Using PBEsol in VASP, we search for the biaxial strain in the (0001) plane that gives NiAs (NiAs type) a density of 7.93 g/cm³, within 0.01 g/cm³. Calculations were possible only at 0, +0.75, +1.5 and +2.25 %.

Starting with 0 %, we get 7.99 g/cm³. The value so far is too high. Since stretching a crystal usually lowers its density, the next setting should lie on the side that corrects this, so we try +0.75 %, which gives 7.92 g/cm³. With this result inside the tolerance, we can stop the search. Between the runs, an interpolation gives about +0.643 % for exactly 7.93 g/cm³.